### Selecting from crystals that contain selenium by band gap

One at a time, 11 crystals that contain selenium are calculated with PBE in GPAW until one has a band gap of 1.215 eV, within 0.070 eV. Before these calculations, all structures had been relaxed with LDA. Each candidate comes with a known mean atomic mass, listed below.

```
candidate      structure  mean atomic mass (u)
Zn4SeS3             P3m1                    55
Sn4Se3S5             R3m                    73
CdPbTeSe            P3m1                   132
In2Se3              P6_1                    93
AlInSe3         P6_3/mmc                    76
Cs2Rb2WSeO6           P3                    66
Zn2Cd2SeS3          Pmm2                    66
Mg4TeSe3              Cm                    58
Zn4TeSe3              Cm                    78
Cs2Zn2Sb2SeS5         Cm                    73
Cs2Hg2Sb2SeS5         Cm                    96
```

For crystals that contain selenium, earlier results link a higher mean atomic mass to lower values of band gap in most cases, which guides the choice of candidate.

For Cs2Rb2WSeO6, the first candidate, the band gap is 2.235 eV.

This is more than the target, which points toward a higher mean atomic mass. Cs2Hg2Sb2SeS5, with 96 u, gives 1.172 eV.

This is the crystal that was looked for, and the search ends.